For 11 crystals that contain sulfur, the Fermi velocity is not yet known. The crystal that reaches 2.9 ×10⁵ m/s, within 0.1 ×10⁵ m/s, is located by calculating the candidates successively with PBE in SIESTA 5.4.2. For each of the candidates, the mean nearest-neighbour distance is already known from previous calculations and is shown below.

\begin{tabular}{lrr}
\hline
candidate & structure & mean nearest-neighbour distance (Å) \\
\hline
GaAuS2 & C2/m & 2.5135 \\
CaPdSO & Pmmm & 2.3120 \\
NiS & NiAs type & 2.3815 \\
NaS & NiAs type & 2.8522 \\
LiTiS2 & P-3m1 & 2.5054 \\
CaMnSO & Pmmm & 2.2645 \\
CdHgS2 & P4/mmm & 2.7748 \\
CaCoSO & Pmmm & 2.2003 \\
PtTeS & P3m1 & 2.5723 \\
CaFeSO & Pmmm & 2.2332 \\
CuBiS2 & P4/mmm & 2.7205 \\
\hline
\end{tabular}

The choice follows a trend seen in earlier results for crystals that contain sulfur, in which a larger mean nearest-neighbour distance mostly goes with a higher Fermi velocity.

For CaFeSO, the first candidate, the calculation yields 3.4 ×10⁵ m/s. The value lies above the target. The search therefore turns to CaCoSO, whose mean nearest-neighbour distance of 2.2003 Å is smaller, and obtains 3.0 ×10⁵ m/s. Since this result is within the tolerance, the crystal in question is the one looked for.